Crystals that contain oxygen with a given elastic constant C11

The elastic constant C11 of 12 crystals that contain oxygen is calculated one by one with MACE-MPA-0 in MACE 0.3.16 until one comes to 94.2 GPa within 10.0 GPa. For each candidate, the formation energy is known from earlier calculations:

```
candidate    structure  formation energy (eV/atom)
HfNbSi2O8        I-4m2                     −3.0276
LiTi4TlO8        F-43m                     −2.6529
Cu2SeO           P-4m2                     −0.3421
Zr2HfSiO8         R-3m                     −3.0836
Hf6CO             P312                     −0.9647
Mg2SiO4         spinel                     −2.8916
Ba2ZrGeO6       P4/mmm                     −2.8007
LuScO3           P-3m1                     −3.6604
CaSeO4          P6_222                     −1.8218
ScGa2InO6        P-3m1                     −2.3563
Cd4SiGeO8          I-4                     −1.7269
Zr2Hf2GeO10       R-3m                     −3.0773
```

Among crystals that contain oxygen, a higher formation energy has mostly gone with a lower elastic constant C11 in earlier results. The choice of the next candidate relies on this, within crystals that contain oxygen only.

1. First candidate: Zr2Hf2GeO10, giving 354.1 GPa.
2. This is too high, so a crystal with a higher formation energy is next: Cu2SeO, with −0.3421 eV/atom. It gives 100.5 GPa.

With this result the crystal meets the target of 94.2 GPa, after two runs in all.